Si7SnC8 (P3m1): finding the strain along [0001] under uniaxial stress that gives the wanted mean nearest-neighbour distance

At what strain along [0001] under uniaxial stress does Si7SnC8 (P3m1) get a mean nearest-neighbour distance of 1.864 Å, within 0.002 Å? Calculations with PBE+D3 in CP2K answer that. The available runs are at -3, -2, -1 and 0 %, and computing at any other setting was not possible.

At -2 %, the first calculation comes out at 1.876 Å. So far the result is too high, and stretching a crystal usually moves its atoms apart. That points to -3 %, and running it gave 1.865 Å. With that, the target is met within tolerance and no further runs are needed.